Identification of a crystal with a specified band gap among crystals that contain gallium

The task was to find which of 12 crystals that contain gallium has a band gap of 4.366 eV, within 0.200 eV. The band gap was calculated for one candidate at a time with mBJ in VASP. The crystal structures had been relaxed with PBEsol beforehand. The table below gives the known mean atomic mass for every candidate.

\begin{tabular}{lr}
\hline
candidate & mean atomic mass (u) \\
\hline
Ga2In2SbP3 (Cmm2) & 72.97 \\
ScGaN2 (Pna2\_1) & 35.67 \\
Mg3AlGaO6 (R3m) & 24.15 \\
ScGaP2O8 (P-4) & 25.38 \\
ScAl2GaN4 (Pm) & 28.08 \\
YGaIn2O6 (R3) & 48.43 \\
YGaO3 (P3m1) & 41.33 \\
ScGa2InO6 (R3) & 39.52 \\
Rb2GaInSe4 (I-42m) & 83.92 \\
AlGaIn2Te6 (P1) & 109.19 \\
GaAlN2 (Pmn2\_1) & 31.18 \\
Ga3In3Sb3AsP2 (Pm) & 87.98 \\
\hline
\end{tabular}

The choice was guided by earlier results for crystals that contain gallium, among which a higher mean atomic mass mostly went with a smaller band gap. Run one was done for GaAlN2 and gave 4.027 eV. To bring the value up, a lower mean atomic mass was needed. ScGaP2O8, at 25.38 u, was calculated and returned 6.721 eV. A straight line through the last two results put the target at a mean atomic mass of about 30.45 u. Of the remaining candidates, ScAl2GaN4 came nearest (28.08 u) and gave 4.388 eV. The requirement was met, and no further crystals were examined.